This search targets a surface energy of 1.1 J/m² (within 0.1 J/m²) among 14 films that contain zinc. I calculate candidates one by one with CHGNet 0.3.0 in the chgnet package. I start from the mean nearest-neighbour distance values of the candidates, known from earlier calculations and collected in the following table.

```
candidate	crystal structure	film	mean nearest-neighbour distance (Å)
ZnBeO2(110)	I-42d	9.0 Å	1.701
Zn4CdSe5(100)	I-4m2	6.1 Å	2.458
La2ZnNiO6(11-20)	R-3	11.0 Å	2.008
Zn3SeS2(11-20)	R3m	5.8 Å	2.324
Mg2Zn2CdTe5(010)	Imm2	6.7 Å	2.685
ZnSe(10-10)	wurtzite	3.5 Å	2.399
ZnS(11-20)	wurtzite	5.8 Å	2.303
ZnHgTeSe(11-20)	R3m	8.8 Å	2.565
ZnCd3Se2S2(010)	Cm	4.2 Å	2.421
Mg2ZnO3(10-10)	P-3m1	10.4 Å	2.009
Ca2Zn2SeS3(11-20)	P3m1	4.2 Å	2.428
MgZn3O4(010)	Amm2	7.9 Å	1.920
ZnWO4(001)	P2/c	12.3 Å	1.898
Zn2CdS3(100)	I-4m2	5.9 Å	2.348
```

Among films that contain zinc, a larger mean nearest-neighbour distance has mostly gone with a lower surface energy in earlier results, and I rely on this to choose among the candidates. Ca2Zn2SeS3(11-20) is calculated first and gives 0.2 J/m². The result falls short of the target. I therefore choose Mg2ZnO3(10-10), whose mean nearest-neighbour distance is smaller at 2.009 Å, and obtain 2.0 J/m². Drawing a straight line through the two most recent results, I place the target at a mean nearest-neighbour distance of about 2.218 Å. Among those left, ZnS(11-20) (2.303 Å) lies nearest and gives 0.4 J/m². I stopped the search once no untried candidate remained with mean nearest-neighbour distance between 2.009 Å and 2.303 Å, the range implied by my results and by the search rule. In total I made three runs. The closest I came was ZnS(11-20)'s 0.4 J/m².